**Adjusting the strain along [100] under uniaxial stress to set the transverse strain of HfTiSi2 (Pmc2_1)**

We sought the strain along [100] under uniaxial stress at which HfTiSi2 (Pmc2_1) had a transverse strain of -0.47 %, within 0.06 %, and answered the question with PBEsol in GPAW. Only the settings -2.4, -1.2, +1.2 and +2.4 % were open to calculation.

The value obtained in the first run, at -1.2 %, was 0.37 %. The current result was too high. As a crystal that is stretched in one direction usually shrinks across it, the setting was moved to +2.4 %, where the value came out at -0.67 %. A straight line through the last two runs reached the target at about +1.7 %. The nearest available setting was +1.2 %, which gave -0.35 %. No setting met the tolerance. The target of -0.47 % fell between the results for the adjacent settings +1.2 % and +2.4 %, of which +1.2 % came closer with -0.35 %. Linear interpolation placed the target at about +1.6 %.